# Pressure and the volume per atom of BiSbTe3 (R3m)

Calculations with PET-OMat-S+D3(BJ) in UPET show at which pressure the volume per atom of BiSbTe3 (R3m) comes to 31.289 Å³, within 0.200 Å³. The calculations can be done at 0, 1.5, 3 and 4.5 GPa only.

We start at 0 GPa. The result is 32.911 Å³. A value that is too high calls for a change of setting. Since pressure lowers the volume per atom, the change went toward 1.5 GPa. This gave 31.636 Å³.

The last step went the right way but not far enough. So the next run is at 4.5 GPa, further on. It gives 29.696 Å³. The results at 1.5 GPa and 4.5 GPa lie on either side of the target. The next setting, 3 GPa, lies between them. It gives 30.657 Å³. The search stops here with no match. The results for 1.5 GPa and 3 GPa enclose the target of 31.289 Å³, but neither is close enough. Of the two, 1.5 GPa is closer, with 31.636 Å³. A linear estimate puts the target at about 2.0 GPa.